Question: at which pressure does the lattice parameter c of TiO2 (C2/m) reach 6.553 Å, within 0.004 Å? Calculations with PBE in VASP answer it. The calculations can be done at 0, 2, 4 and 6 GPa and at no other setting.

The first run is at 0 GPa. It gives 6.626 Å. Because pressure usually shortens the lattice parameters and the current value is too high, the next setting to try is 2 GPa. This yields 6.600 Å. Draw a straight line through the last two results. It meets the target at roughly 5.6 GPa. Next run: 6 GPa, giving 6.553 Å. The result is close enough to the target 6.553 Å. No further run is needed.